A search over biaxial strain in the (0001) plane for a given band gap in GaAlN2 (R-3m)

The aim here is a band gap of 4.51 eV for GaAlN2 (R-3m), accurate to 0.03 eV, and the setting to vary is the biaxial strain in the (0001) plane. All runs use PBE0@PBE in GPAW. For the structures themselves we relied on a previous relaxation with PBEsol. It is worth stating the constraint explicitly: the only settings available for runs are -2, -1, 0, +1 and +2 %.

Starting at 0 %, we find 4.36 eV. The value is below the target. With a single point the direction is not yet known, so a second run follows at +1 %. It gives 4.16 eV. A linear estimate from the last two runs puts the target at roughly -0.7 %. The nearest setting is -1 %, which gives 4.45 eV.

Since the change went the right way but not far enough, the next run is at -2 %. It gives 4.52 eV. This is within the tolerance, and the search is complete after four runs. An interpolation between the runs places exactly 4.51 eV at roughly -1.86 %.